The question is which of 9 crystals of four elements has a minimum direct gap of 1.8 eV, within 0.1 eV. The minimum direct gap is calculated one candidate at a time with GLLB-SC in GPAW. The atomic positions and cell shapes were taken from a prior PBE relaxation.

For every candidate, the mean atomic mass is known in advance. It is listed below.

| candidate | mean atomic mass (u) |
|---|---|
| Si4GeSnN8 (Pm) | 29.7 |
| K2Li3GaO4 (P2_1/c) | 23.3 |
| YAl3Ga2N6 (P3m1) | 32.8 |
| TiAl2PbO6 (I-42m) | 40.5 |
| MgPb2SeS2 (Imm2) | 97.0 |
| Al4SbAsP2 (Pmm2) | 45.8 |
| Ba2Hf2SO5 (Pmmm) | 74.4 |
| K2TaNbO6 (P4mm) | 44.8 |
| BaPbAsI (Pmm2) | 136.6 |

Within crystals of four elements, the mean atomic masses and minimum direct gaps from earlier results mostly move in opposite directions. A higher mean atomic mass thus points to a smaller minimum direct gap. This guides which candidate is tried next. The search begins with Si4GeSnN8, which gives a minimum direct gap of 4.5 eV. This is too high. A crystal with a higher mean atomic mass is next: MgPb2SeS2, with 97.0 u. It gives 2.0 eV. The result exceeds the target. So we choose BaPbAsI, whose mean atomic mass is higher at 136.6 u. Its result is 1.8 eV. This is the crystal that was looked for. No further candidates need to be checked.